Which of 16 crystals that contain zinc has a formation energy of -0.5434 eV/atom, within 0.1000 eV/atom? To answer this, the formation energy of one candidate after another is calculated with SevenNet-0 in SevenNet.

For each candidate, the volume per atom has been computed before. The following table lists these values.

| candidate | structure | volume per atom (Å³) |
|---|---|---|
| Zn2CdS3 | Cmc2_1 | 22.044 |
| MgZn4CdO6 | Cm | 13.060 |
| Mg3ZnO4 | P2/m | 9.775 |
| BaZnAsF | P4/nmm | 22.141 |
| Ca3ZnF8 | Pm-3m | 13.176 |
| ZnSnN2 | R3m | 14.054 |
| Mn3ZnGe2 | P6/mmm | 14.914 |
| Mg5ZnO6 | Cm | 11.425 |
| Ca2ZnF6 | Immm | 12.896 |
| BaZnSbF | P4/nmm | 24.525 |
| Zn2TeS | Cm | 24.724 |
| TaZnO3 | cubic perovskite | 12.781 |
| ZnSnO2 | I4_1/amd | 13.590 |
| Mg5ZnO6 | C2/m | 9.728 |
| MgZn3O4 | Pm | 12.364 |
| ZnCd4Te4Se | R3m | 33.697 |

The search is guided by a trend seen in earlier results for crystals that contain zinc, where a larger volume per atom mostly comes with a higher formation energy. The first candidate is Mg5ZnO6 (C2/m), and its formation energy comes out as -2.5014 eV/atom. The value is below the target. The next candidate therefore has a larger volume per atom: Zn2CdS3, at 22.044 Å³, gives -0.7460 eV/atom. A straight line through the last two results puts the target at a volume per atom of about 23.465 Å³. Of the candidates left, BaZnSbF (24.525 Å³) comes nearest, and it gave -1.8199 eV/atom. Against the rule of thumb, BaZnSbF gave a value further from the target. The volume per atom alone does not decide the outcome, and the search goes on. Since the last result is too low, ZnCd4Te4Se is chosen next for its larger volume per atom of 33.697 Å³. The calculation gives -0.5025 eV/atom. This crystal is therefore the one that was looked for, and the search ends here.